# Which of the crystals of three elements reaches the wanted mean nearest-neighbour distance?

Which of 13 crystals of three elements has a mean nearest-neighbour distance of 2.0815 Å, within 0.0500 Å? We calculate the mean nearest-neighbour distance one candidate at a time with PBE in VASP.

We already know the mean atomic mass of all candidates, as the following table shows.

| candidate | mean atomic mass (u) |
|---|---|
| ScInSn2 (Heusler) | 99.30 |
| Zn2BeO3 (Imm2) | 31.29 |
| CrWO6 (P4/mmm) | 41.48 |
| LiRhO2 (R-3m) | 35.46 |
| Zn6TeS5 (Cm) | 56.68 |
| Cd2HgSe3 (Imm2) | 110.39 |
| GaSb2P3 (I-4m2) | 67.69 |
| K4NaCl5 (I4/m) | 35.66 |
| HfWS4 (Pc) | 81.76 |
| Pb2SbCl (P3m1) | 142.90 |
| Ga2CdO4 (spinel) | 45.12 |
| Sc5In2N7 (R-3m) | 39.46 |
| TaVO5 (Pmn2_1) | 44.56 |

The choice follows a trend from earlier results for crystals of three elements: where the mean atomic mass is higher, the mean nearest-neighbour distance is mostly larger.

Our first calculation, for K4NaCl5, yields a mean nearest-neighbour distance of 3.0180 Å. We are above the target and move to a lower mean atomic mass: Zn2BeO3, at 31.29 u, yields 1.7780 Å. Too low. We therefore turn to LiRhO2, whose mean atomic mass is higher at 35.46 u, and obtain 2.1058 Å. The result identifies this crystal as the one sought, which completes the search.